Which biaxial strain in the (001) plane brings the density of LaSF (P4/nmm) to its target value

At what biaxial strain in the (001) plane does the density of LaSF (P4/nmm) come to 5.724 g/cm³, within 0.004 g/cm³? To answer this, we ran calculations with PBEsol in Quantum ESPRESSO at a sequence of settings. The set of settings we were able to run comprises -0.5, 0, +0.5 and +1 % and nothing else.

At 0 %, the first calculation returned 5.698 g/cm³. Since stretching a crystal usually lowers its density, and the value found so far was too low, the search shifted to -0.5 %, where the result was 5.726 g/cm³. That is close enough to the target of 5.724 g/cm³, and no further runs were needed.